## Finding the biaxial strain in the (110) plane that gives GaAlAs2 (P-4m2) a chosen isotopically pure lattice thermal conductivity at 300 K

The goal is an isotopically pure lattice thermal conductivity at 300 K of 35.14 W/(m K) for GaAlAs2 (P-4m2), with a tolerance of 0.10 W/(m K). We vary the biaxial strain in the (110) plane and calculate each case with PBEsol in GPAW. Runs can only be made at -1.2, 0, +1.2 and +2.4 %.

The first run, at +2.4 %, gives 32.88 W/(m K). The opening run, at one extreme of the settings, fell short of the target. Because of this, only settings on one side are left. We try 0 % next and obtain 35.08 W/(m K). This is within the tolerance of the target, so the search ends after two runs.